The aim is to find the biaxial strain in the (100) plane at which the mean nearest-neighbour distance of AlCuTe2 (I-42d) reaches 2.575 Å, within 0.002 Å. This is determined with r2SCAN0 calculations in VASP. Runs are available at -3, -1.5, 0, +1.5 and +3 % and at no intermediate or further settings.

The first run, at −1.5 %, gives 2.587 Å.
So far the result is too high. From physics, stretching a crystal usually moves its atoms apart. Accordingly, −3 % was run next, and it gave 2.576 Å.
The result is within the tolerance, which ends the search. In total, two runs were needed.